What we want is the strain along [001] under uniaxial stress at which Fe3Mo3Sn2 (Amm2) has a density of 9.31 g/cm³, give or take 0.01 g/cm³. To find it, we run MACE-MPA-0 calculations in MACE 0.3.16. Our options for the calculation are -2.4, -1.2, 0, +1.2 and +2.4 %. Any answer has to be one of these.

Starting with 0 %, the result is 9.24 g/cm³. With the value too low, and given that stretching a crystal usually lowers its density, the next setting to try is −1.2 %. It gives 9.27 g/cm³. Put a straight line through the last two results and it crosses the target around −2.8 %. The closest setting on offer is −2.4 %, which gives 9.30 g/cm³. So we are within the tolerance of the target and can stop here.